It was to be determined at which pressure the minimum direct gap of NaLaSn2O6 (Fm-3m) comes to 1.499 eV within 0.030 eV. Calculations were performed with SIESTA 5.4.2 at the RPBE level. The crystal structures had been relaxed beforehand with r2SCAN. Calculations can be performed only at the following settings: 0, 2.5, 5 and 10 GPa.

The first run, at 10 GPa, gave 2.197 eV. A value above the target was obtained in the first run, which used a setting at one end of the range. The search is therefore continued on the one remaining side, with 2.5 GPa. The result is 1.685 eV. Drawing a straight line through the last two points yields about -0.2 GPa for the target. The next run was therefore performed at 0 GPa, giving 1.501 eV. The tolerance is met, and the search is concluded with three runs in total.